We searched for the share of Hg replaced by Zn at which the band gap of Cd4Hg2Se5S (Cm) equals 1.29 eV to within 0.04 eV. All runs used r2SCAN as implemented in VASP. Runs can be performed at 0, 25, 50, 75 and 100 %, and at no other setting.

We started at 25 % and obtained 0.66 eV.

The result fell short of the target. A second run at 75 % was needed to see which way to move, and it gave 1.09 eV.

Drawing a straight line through the last two results gives about 98 % for the target. The closest setting available, 100 %, gave 1.30 eV.

This lies within the tolerance of the target value. No further runs are needed.

The runs described in this section are listed below in the order of execution.

| share replaced (%) | band gap (eV) |
|---|---|
| 25 | 0.66 |
| 75 | 1.09 |
| 100 | 1.30 |